**Finding the biaxial strain in the (001) plane that gives GaRu (CsCl type) the right in-plane stress**

Calculations with PET-OMAD-S in UPET are used to track down the biaxial strain in the (001) plane at which the in-plane stress of GaRu (CsCl type) comes to -4.067 GPa, allowing a margin of 0.400 GPa. Because runs can only be performed at -1.5, -0.75, +0.75 and +1.5 %, the question comes down to choosing among these settings.

To begin with, a run at +0.75 % gives 2.093 GPa. So far the result is too high. Physics offers a guide here: more stretching needs more tensile stress. Following that hint, the next run uses -1.5 % and yields -4.335 GPa.

That is within the tolerance, so the search ends there, after two runs. Interpolation suggests that precisely -4.067 GPa corresponds to a setting of about -1.406 %.